Calculations with SevenNet-l3i5 (SevenNet) were used to establish which share of Br replaced by I brings the volume per atom of CsAuBr3 (I4/mmm) to 44.3 Å³, with a tolerance of 0.4 Å³. At 0, 50, 83.3 and 100 %, and at no other setting, runs could be performed.

A value of 40.2 Å³ is obtained in the first run, at 50 %.

Because the value is too low and one point alone gives no direction, the next run is placed at 100 %. It yields 44.4 Å³. The result meets the target of 44.3 Å³ within the tolerance, which ends the search.